The target here is a lattice parameter a of 22.9452 Å for Bi3Sb4Br3 (C2/m), accepted within 0.0600 Å. Runs at different values of the pressure are calculated with PBE in the unnamed code until one meets it. No run can be made at settings other than 0, 1, 2 and 4 GPa.

A first run is made at 0 GPa. It gives 23.8323 Å. So far the value is too high. It is known that pressure usually shortens the lattice parameters, and this points to 1 GPa as the next setting. The run there returns 23.0452 Å. This is closer, but the target has not yet been reached. The next run continues in the same direction, at 2 GPa, and gives 22.7658 Å. The target of 22.9452 Å lies between the results for 1 GPa and 2 GPa, which are neighbouring settings, but neither result is within the tolerance. The closest is 1 GPa, with 23.0452 Å. A straight line between the two results reaches the target at about 1.4 GPa.